# The volume per atom of crystals that contain indium and a search for a chosen value

In this part I wanted to find out which of 10 crystals that contain indium has a volume per atom of 27.3 Å³, within 0.6 Å³. I calculated the volume per atom for one candidate at a time with PBE+U in VASP.

The table below lists the mean atomic mass of each candidate, which was already known.

| candidate | mean atomic mass (u) |
|---|---|
| MnInCoO4 (C2/c) | 41.8 |
| Rb2VInF6 (P-1) | 45.1 |
| Gd2In16Pd4Pt3 (Cmmm) | 126.5 |
| EuInBiSb (P6/mmm) | 149.4 |
| In2CoO4 (spinel) | 50.4 |
| Eu2InNi2 (P4/mbm) | 107.2 |
| Zn3CrInO6 (R3m) | 41.7 |
| Ba3GdInS6 (R-3c) | 79.7 |
| Ga2InCo3O9 (Cmcm) | 38.3 |
| Eu2In3Au (Cmcm) | 140.9 |

Among crystals that contain indium, a higher mean atomic mass mostly goes with a larger volume per atom, according to earlier results. This helped me decide which candidate to try. The first candidate I calculated was Rb2VInF6, and its volume per atom came out as 19.2 Å³. Because the result was too low, I looked for a higher mean atomic mass and chose Ba3GdInS6 at 79.7 u. I got 27.3 Å³. This crystal matches the target of 27.3 Å³ within the tolerance, which ended my search.